### Identifying a crystal with a given band gap among crystals of three elements

Objective: one of 9 crystals of three elements with a band gap of 6.16 eV, to within 0.07 eV. Method: PBE+D3 in CP2K, one candidate per run. Earlier calculations give the mean nearest-neighbour distance of each candidate:

```
candidate  structure  mean nearest-neighbour distance (Å)
K5AgSe3        P-62m                               3.0032
BaCd2S3         Cmmm                               2.6591
CaMgF4        P4/mmm                               2.2534
NaBiS2          R-3m                               2.8708
GaAgSe2        I-42d                               2.4875
AlInP2         P-4m2                               2.4280
SrMg2N2        P-3m1                               2.2942
AlInBi2          R3m                               2.8170
InCuTe2        I-42d                               2.6488
```

Among crystals of three elements, previous calculations indicate that those with a larger mean nearest-neighbour distance mostly have a smaller band gap, which is used to select the next candidate.

Starting with AlInBi2, the band gap is 0.00 eV. The result is too low. Next is a crystal with a smaller mean nearest-neighbour distance: CaMgF4, with 2.2534 Å. It gives 6.13 eV. This is the crystal that was sought, and the search ends.